Matching a wanted substitution energy within a set of antimony-doped crystals

Which of 12 antimony-doped crystals has a substitution energy of 1.49 eV, within 0.20 eV? The substitution energy is calculated for one candidate at a time with MACE-MPA-0 in MACE. The distance to the site's neighbours of each candidate is known from earlier calculations and is listed below.

```
candidate  crystal structure                             defect  mean distance to neighbours (Å)
Si4Ge                    R3m         Sb-doped, cell of 30 atoms                             2.60
ZnAg2SiS4                 Pc         Sb-doped, cell of 32 atoms                             2.61
Ag3BiTe4                C2/m         Sb-doped, cell of 24 atoms                             3.03
Ge7Sn                   Pmm2         Sb-doped, cell of 32 atoms                             2.66
NbMoN2                 P-6m2         Sb-doped, cell of 36 atoms                             2.21
Sn5Se3S2                C2/m         Sb-doped, cell of 30 atoms                             3.07
Sn4Se7S                    –  Sb-doped, sheet, cell of 36 atoms                             2.93
Mg4Se3S                Pm-3m         Sb-doped, cell of 32 atoms                             2.85
Cu2ZnSnS4                I-4         Sb-doped, cell of 32 atoms                             2.59
NaSn5                P-42_1m         Sb-doped, cell of 24 atoms                             3.43
Mg3Zn2O5                R-3m         Sb-doped, cell of 40 atoms                             2.28
PtTe               NiAs type         Sb-doped, cell of 32 atoms                             3.01
```

Earlier results for antimony-doped crystals show that those with a larger distance to the site's neighbours mostly have a lower substitution energy. This relation guides the choice of the next candidate.

The first result, for Sb-doped NbMoN2, is 4.67 eV. The value lies above the target. Moving to a larger distance to the site's neighbours, the next choice is Sb-doped Mg4Se3S (distance to the site's neighbours: 2.85 Å), with the result 2.94 eV. From the last two results, a straight line indicates a distance to the site's neighbours of roughly 3.39 Å. Sb-doped NaSn5, whose distance to the site's neighbours of 3.43 Å is nearest among those left, gives -0.05 eV. Drawing a straight line through the last two points gives a distance to the site's neighbours of approximately 3.13 Å. Among the candidates not yet calculated, Sb-doped Sn5Se3S2 (3.07 Å) is nearest, and it gives 1.05 eV. The straight line through the two most recent results reaches the target near a distance to the site's neighbours of 2.93 Å. Sb-doped Sn4Se7S, with 2.93 Å, is the closest candidate left. Its result is 1.36 eV. With this result inside the tolerance, the crystal is identified and the search stops.